The task is to bring the minimum direct gap of LiNbO3 (R-3c) to 2.68 eV, within 0.01 eV, by changing the pressure. Each run is a PBE calculation in VASP 6.6.1. The available settings are 0, 5, 10 and 20 GPa. Runs at any other setting are not possible.

We start at 0 GPa. The result is 2.62 eV.

The first run used the setting at one end of the range, and its result was too low. Only settings on one side remain. The next run uses 5 GPa and gives 2.68 eV. This meets the target. The search is over after two runs.